The aim is a band gap of 2.347 eV for Ga2O3 (C2/m), with a tolerance of 0.020 eV. The required biaxial strain in the (010) plane is located by a series of PBE calculations in GPAW 26.7.0. The crystal structures had previously been relaxed with PBEsol. The settings considered here are restricted to -3, -2, -1 and 0 %.

The first run, at 0 %, yields 2.300 eV. The first calculation used the setting at one end of the range and gave a value below the target. The search was accordingly restricted to the remaining side, where −2 % yielded 2.474 eV. From a straight line through the two most recent results, the target is expected at about −0.5 %. The run is made at −1 %, the nearest available setting, and gives 2.414 eV. Between the neighbouring settings −1 % and 0 %, the computed values pass the target of 2.347 eV, but neither is within the tolerance. The smallest deviation is found for 0 %, at 2.300 eV. Interpolating linearly between the two gives an estimate of about −0.4 % for the target.